In this section I look among 10 crystals that contain lithium for one whose formation energy is -1.02 eV/atom, to within 0.10 eV/atom. Each candidate was calculated in turn with PBE, using VASP 6.6.1. From earlier calculations, the volume per atom of each candidate is already known. I list these values in the following table.

```
candidate	structure	volume per atom (Å³)
Li2CuSn	Heusler	15.67
Li3NbV3O8	R-3m	10.11
LiCuO	Cmme	12.74
NaLiICl	P4/mmm	26.06
LiO2	Fd-3m	16.34
NaLiTi2O4	C2/m	10.06
LiScBi2O7	C2	13.96
Li3La	Cu3Au type	27.17
LiAuO	I4/mmm	13.84
LiNiSn2	P-3m1	20.23
```

My choice is guided by earlier results for crystals that contain lithium, in which those with a larger volume per atom mostly also show a higher formation energy.

For LiO2, the first candidate, I obtain 0.34 eV/atom. This is too high, so I turned to a crystal with a smaller volume per atom: Li3NbV3O8, whose volume per atom is 10.11 Å³. It gives -2.26 eV/atom. From the last two results, a linear estimate gives a volume per atom of about 13.08 Å³ for the target. The candidate left with the closest volume per atom is LiCuO (12.74 Å³), and it gives -1.09 eV/atom. That matches the target of -1.02 eV/atom, and the search among the crystals is complete.